To find the pressure at which W (bcc) attains a shear modulus of 129.11 GPa, within 0.50 GPa, we performed a series of PET-OMAD-S calculations with UPET. Since runs are possible only at 0, 2, 4 and 8 GPa, the answer is restricted to these values.

Starting at 2 GPa, we obtain 121.50 GPa. As this falls short of the target and the direction of the dependence was not yet known, we made a second run at 0 GPa and obtained 118.90 GPa. A straight line through the last two results reaches the target at about 7.9 GPa. The nearest available setting is 8 GPa, which gives 129.39 GPa. This value lies within the tolerance, so the search was complete after three runs.